Tuning the band gap of GaSe (P6_3/mmc) by strain along [1-100] under uniaxial stress

Which strain along [1-100] under uniaxial stress gives GaSe (P6_3/mmc) a band gap of 4.36 eV, to within 0.01 eV? Calculations with CAM-B3LYP in the unnamed code are used to find out. These calculations start from structures relaxed with r2SCAN+D3(BJ). Consider only -1.5, -0.75, 0, +0.75 and +1.5 %, since runs at any other setting are not possible here.

The run at +0.75 % returns 4.28 eV.
The result falls short of the target. With only one run the direction is unknown, so we calculate at 0 % as well and obtain 4.36 eV.
This lies within the tolerance, and the search ends.